# Which thickness of a film with (11-20) faces brings Al2CS (R3m) to the wanted minimum direct gap

The question was at which thickness of a film with (11-20) faces the minimum direct gap of Al2CS (R3m) reaches 0.98 eV, within 0.03 eV. I answered it with PBE calculations in VASP 6.6.1. Only 3.5, 6.9, 10.4 and 13.8 Å are available as settings for these runs.

At 3.5 Å, the first result was 1.84 eV. After the first result came back too high at an end of the range, the search could only go one way. 10.4 Å was next in line and returned 0.96 eV. Since that falls inside the tolerance, no further runs were needed. In total it took two runs.